This search covers 9 crystals of space group Cm. The aim is a transverse speed of sound of 2.93 km/s, within 0.05 km/s, calculated with MACE-MPA-0+D3(BJ) in MACE, one crystal after another. The table below gives the mean atomic mass, known in advance, for each candidate.

| candidate | mean atomic mass (u) |
|---|---|
| Al3In3Sb4As2 | 88.52 |
| Al3Ga3SbAs5 | 65.54 |
| Ga3InO6 | 42.00 |
| Ga3In3AsP5 | 65.29 |
| GaAlSb2 | 85.06 |
| Li4Sn2SO5 | 31.44 |
| MgZn2Be2O5 | 25.31 |
| Al6SbAs2P3 | 43.87 |
| LaLuY2O6 | 58.77 |

For crystals of space group Cm, earlier results link a higher mean atomic mass to a lower transverse speed of sound in most cases. That guides which candidate comes next.

Al3In3Sb4As2 goes first, with a transverse speed of sound of 2.07 km/s.

The result lies below the target. Next is LaLuY2O6, whose mean atomic mass is lower (58.77 u), and it yields 2.59 km/s.

The linear estimate from the last two results points to a mean atomic mass near 39.32 u. The closest remaining candidate is Ga3InO6, at 42.00 u. Result: 2.94 km/s.

That matches 2.93 km/s, and the search ends with this crystal after three runs.